**Which of the crystals that contain titanium has the wanted density of states near the Fermi level**

The target is a density of states near the Fermi level of 0.303 states/eV per atom, within 0.020 states/eV per atom. There are 12 crystals that contain titanium to choose from. Each is calculated in turn with LDA in Quantum ESPRESSO.

Earlier calculations report the mean nearest-neighbour distance for all candidates. The values are collected in the following table.

| candidate | structure | mean nearest-neighbour distance (Å) |
|---|---|---|
| TiN | rock salt | 2.09 |
| Ti3Au | Pm-3n | 2.57 |
| ZrTiC2 | P-6m2 | 2.01 |
| TiMoC2 | P-3m1 | 2.17 |
| TiTaGe2 | Pmmm | 2.73 |
| Ti2Ag | I4/mmm | 2.78 |
| HfTiVO6 | P3m1 | 2.02 |
| TiTaAl4 | Amm2 | 2.68 |
| TiInAu2 | Heusler | 2.81 |
| TiAl2 | Cmmm | 2.68 |
| Ti4C3N | Pm-3m | 2.12 |
| Ti2VCN2 | I4/mmm | 2.06 |

Among crystals that contain titanium, a larger mean nearest-neighbour distance mostly goes with a higher density of states near the Fermi level. This follows from earlier results and guides the search. We start with TiInAu2, which gives 0.593 states/eV per atom. The result is above the target. The next choice is Ti3Au, with a smaller mean nearest-neighbour distance of 2.57 Å. It gives 0.933 states/eV per atom. Against the rule of thumb, Ti3Au gives a value further from the target. The mean nearest-neighbour distance does not tell the whole story. We continue. Since the value is too high, we move to a smaller mean nearest-neighbour distance. The candidate is HfTiVO6 (2.02 Å), which gives 0.315 states/eV per atom. This matches the target of 0.303 states/eV per atom. The search stops with this crystal.